# Worked exercise: setting the volume per atom of WSe2 (P6_3/mmc) through the strain along [11-20] under uniaxial stress

We wanted to find the strain along [11-20] under uniaxial stress at which the volume per atom of WSe2 (P6_3/mmc) came to 20.00 Å³, within 0.02 Å³, and answered this with PBE+D3(BJ) calculations in VASP 6.6.1. Only 0, +1, +2 and +3 % were open to calculation, so the answer had to be chosen from among these values.

We began at 0 % and obtained 19.87 Å³. At this stage the value was too low. It is known that stretching a crystal usually gives it more volume. The search therefore continued with +1 %, and the result was 20.00 Å³. The value was within the tolerance of the target, which ended the search.